### The biaxial strain in the (001) plane at which Si13Ge3 (Pm) reaches a target density

Target: a density of 2.856 g/cm³ for Si13Ge3 (Pm), within 0.007 g/cm³, reached by adjusting the biaxial strain in the (001) plane. Method: PET-OMat-S, in UPET. The possible settings for a run are limited to -1.5, -0.75, 0, +0.75 and +1.5 %, so the answer has to be found among these values.

The first run, at 0 %, gives 2.889 g/cm³. Because stretching a crystal usually lowers its density, a result that is too high tells us which side to search next. The protocol takes +1.5 % and obtains 2.819 g/cm³.

Assuming a straight-line dependence through the last two runs, the target would be met at about +0.71 %. At +0.75 %, the nearest available setting, the result is 2.854 g/cm³. The deviation from the target is now within the tolerance. The search therefore ends after three runs.